For CaZnO2 (Pmmn), we look for the biaxial strain in the (001) plane that gives a volume per atom of 11.71 Å³, to within 0.04 Å³. Each run is a PET-OMAD-S calculation in UPET 0.3.1. The choice is restricted to -2.4, -1.2, 0, +1.2 and +2.4 %, since these are the only settings at which a run can be made.

The search opens with a run at −2.4 %, which gives 11.15 Å³. So far the value is too low. Physics gives a clear hint here: stretching a crystal usually gives it more volume. Following that hint, we move to 0 % and obtain 11.51 Å³. By a straight-line estimate from the two latest runs, we need about +1.3 %. The closest setting is +1.2 %, which gives 11.70 Å³. This result lies within the tolerance, which completes the search.